Which of 8 crystals of space group P-62m that contain sulfur gives a bulk modulus of 37.8 GPa? We accept results within 3.0 GPa. Calculations use MACE-MPA-0 in MACE, one candidate at a time.

The table below shows the formation energy for each candidate. These values come from earlier calculations.

```
candidate   formation energy (eV/atom)
Sc3CuTe2S3                     -1.0189
LiY3Se2S3                      -1.5042
Hf3As2S3                       -1.1000
Zr6FeS2                        -0.7159
Sc3CuSe2S3                     -1.1883
Hf3Bi2S3                       -0.8279
Hf3Sb2S3                       -0.9713
Hf3P2S3                        -1.1410
```

Earlier results for crystals of space group P-62m that contain sulfur show a trend. Those with a higher formation energy mostly have a higher bulk modulus. We use this to guide the choice. First up is Zr6FeS2, with a bulk modulus of 151.3 GPa. This is too high. So we pick a crystal with a lower formation energy: Sc3CuSe2S3, at -1.1883 eV/atom. It gives 43.2 GPa. Above target. The next choice is LiY3Se2S3, with a lower formation energy of -1.5042 eV/atom. Its result is 38.5 GPa. This is the crystal the search was after. It took three runs to find it.